The search covers 14 crystals that contain gallium and looks for a Young's modulus of 190 GPa within 10 GPa. Each candidate is calculated in turn with PET-OMat-S in UPET. Earlier calculations give the mean nearest-neighbour distance of each candidate:

```
candidate           mean nearest-neighbour distance (Å)
YAlGaN3 (Cm)                                      1.980
V3Ga2Ni3N2 (P-4m2)                                2.074
GaIn2N3 (I4/mmm)                                  2.203
Al4GaB7N12 (P3m1)                                 1.627
LiGaS2 (R-3m)                                     2.524
Ta3Ga2Mo3C4 (P3m1)                                2.259
Ga2In2SbP3 (Amm2)                                 2.498
Ga2Ni9Ge (P-3m1)                                  2.520
GaIn3Sb4 (Pm)                                     2.790
GaCd3N (Pm-3m)                                    2.521
Ga5P4N (Imm2)                                     2.226
Ga2InAs2P (Imm2)                                  2.454
Al6GaBN8 (F-43m)                                  1.818
HfCrGa4 (Pmmm)                                    2.633
```

In earlier results on crystals that contain gallium, mean nearest-neighbour distances and Young's moduli mostly move in opposite directions, a larger mean nearest-neighbour distance going with a lower Young's modulus. The search relies on this.

The search starts with Ga5P4N, whose Young's modulus comes out as 135 GPa. Next, with a smaller mean nearest-neighbour distance: V3Ga2Ni3N2 (2.074 Å), giving 197 GPa. With this crystal the target 190 GPa is met, and the search ends after two runs.